The question is at which biaxial strain in the (111) plane the mean nearest-neighbour distance of Ti3AlN (Pm-3m) reaches 2.194 Å, within 0.002 Å. It is answered by calculations with SCAN+rVV10 in VASP. At settings other than -3, -1.5, 0, +1.5 and +3 %, no runs could be done.

A first run is made at 0 %. It gives 2.226 Å.
It is known that stretching a crystal usually moves its atoms apart. With the current value too high, the search therefore moves to -1.5 %, where the result is 2.211 Å.
Drawing a straight line through the two most recent results gives an estimate of about -3.2 %. At the nearest available setting, -3 %, the value is 2.195 Å.
The deviation from the target is now within the tolerance, and the search is concluded.